The minimum direct gap of YNiBi (half-Heusler) should come to 1.17 eV, within 0.02 eV. I searched for the pressure that does this, using WC in FLEUR. Before these runs, the structures were relaxed with a different method, PBEsol. The calculations can only be done at 0, 2, 4 and 8 GPa, so those are the values to pick from.

At 0 GPa, the result was 0.74 eV. The value from the first run was too low, and that run already used an extreme setting. So the search can only go one way. 4 GPa comes next and gives 1.02 eV. A straight line through the last two runs reaches the target at about 6.1 GPa. The nearest available setting is 8 GPa. It gave 1.16 eV. This lies within the tolerance of the target. The search took three runs.